Crystals of space group I4mm that contain tin: matching a target elastic constant C33

Among 16 crystals of space group I4mm that contain tin, one with an elastic constant C33 of 145.83 GPa is sought. The tolerance is 4.00 GPa. Candidates are calculated one after the other with PET-OMat-S in UPET. Each candidate already has a calculated formation energy. The values are as follows.

| candidate | formation energy (eV/atom) |
|---|---|
| InCuSn | 0.08 |
| BaCuSn3 | -0.40 |
| DyCo2GeSn | -0.42 |
| NiCu2AuSn2 | -0.09 |
| GdCo2GeSn | -0.43 |
| GaCuSn | 0.08 |
| InSnBi | 0.04 |
| Cu2Au2SnSb | -0.07 |
| HfTiSnN3 | -0.83 |
| GaNiSn | -0.03 |
| SrPtSn3 | -0.62 |
| LaRhSn3 | -0.66 |
| GaAuSn | -0.06 |
| Cu2AuPdSn2 | -0.18 |
| LuCo2GeSn | -0.37 |
| LaNi2SiSn | -0.63 |

Earlier results cover crystals of space group I4mm that contain tin. In them, a lower elastic constant C33 usually accompanies a higher formation energy. That trend guides which candidate comes next.

1. InCuSn is calculated first. Its elastic constant C33 is 74.51 GPa.
2. Too low. The next pick is GdCo2GeSn, whose formation energy is lower, at -0.43 eV/atom. The result is 147.10 GPa.

The match is found. The search ends here, after two runs.